**Finding the biaxial strain in the (0001) plane that gives W4Se7S (P3m1) a target volume per atom**

Using GFN1-xTB in tblite, we looked for the biaxial strain in the (0001) plane at which the volume per atom of W4Se7S (P3m1) equals 19.042 Å³ to within 0.060 Å³. Only the settings -2, -1, 0, +1 and +2 % are available for runs, so the search is limited to these.

Starting from 0 %, the result is 18.584 Å³. Our current value is too low. Physics points the way here: stretching a crystal usually gives it more volume. Following that, we moved to +1 % and obtained 18.905 Å³. The change was in the right direction but not large enough, so the next run at +2 % goes further and gives 19.224 Å³. The search ends without a setting that meets the tolerance. The target of 19.042 Å³ lies between the results for the neighbouring settings +1 % and +2 %, but neither comes close enough. The nearer of the two is +1 %, with 18.905 Å³, and a straight line between the two results reaches the target at about +1.4 %.